### Finding the thickness of a film with (100) faces that sets the work function of HfSi (Pnma)

For HfSi (Pnma), the thickness of a film with (100) faces is varied until the work function lies within 0.010 eV of 2.663 eV. The work function at each setting is calculated with r2SCAN in VASP 6.6.1. Runs are available only at 3.4, 6.8, 10.2 and 13.6 Å.

We begin at 6.8 Å and obtain 2.772 eV. Since the result lies above the target and the direction of change is not yet known, a second run follows at 13.6 Å: 2.669 eV. The search is complete after two runs, since this value is within the tolerance.